At which biaxial strain in the (010) plane does the minimum direct gap of YSc2In3N6 (C2/m) come to 2.012 eV, within 0.008 eV? The search answers this with PBEsol calculations in GPAW 26.7.0. Calculations are available only at 0, +0.5, +1 and +1.5 %.

The search starts at 0 %. The result is 2.115 eV.

The first run used an extreme setting. Its value was too high. Only settings on one side remain. The next run uses +0.5 %. It gives 2.068 eV.

By a straight line through the last two results, the target lies at about +1.10 %. Of the available settings, +1 % is nearest. It yields 2.017 eV.

The target of 2.012 eV is reached within the tolerance. The search ends after three runs.